Screening crystals that contain aluminium by band gap

Task: find, among 10 crystals that contain aluminium, a crystal whose band gap is 2.16 eV (tolerance 0.05 eV). Method: PBEsol, program: VASP 6.6.1, one candidate per run.

From earlier calculations, the mean nearest-neighbour distance of every candidate is known. The values are:

```
candidate	structure	mean nearest-neighbour distance (Å)
AlB2N3	P-4m2	1.66
Mg14AlSb	P-6m2	3.09
Al2Ir	antifluorite	2.53
AlAg	R-3m	2.77
YScAl2N4	Pmmm	2.18
Al2GaInN4	P2/m	2.08
Sc2AlInSe6	R3	2.59
YAl2GaN4	P2/m	2.09
Zr3AlC2	P6_3/mmc	2.40
Al4CoNi2Rh	P4/mmm	2.48
```

Among crystals that contain aluminium, a larger mean nearest-neighbour distance has mostly gone with a smaller band gap in earlier results. The search uses this as a guide.

For Zr3AlC2, the first candidate, the calculated band gap is 0.00 eV.

The value is below the target. The next candidate, AlB2N3, has a smaller mean nearest-neighbour distance of 1.66 Å and yields 2.13 eV.

The tolerance is met, and the search ends with this crystal.